The biaxial strain in the (001) plane at which Hg2TeS (P-4m2) attains a mean nearest-neighbour distance of 2.698 Å, within 0.001 Å, is sought through calculations with PBE in CP2K 2026.2. The computed data cover only the settings -1, -0.5, 0, +0.5 and +1 %.

A first calculation at +0.5 % yields 2.708 Å.

With the current value too high, the search moves to -0.5 %, because stretching a crystal usually moves its atoms apart. This setting gives 2.701 Å.

A linear estimate places the target at about -0.93 %. The run at the nearest setting, -1 %, yields 2.698 Å.

This meets the target within the tolerance and concludes the search.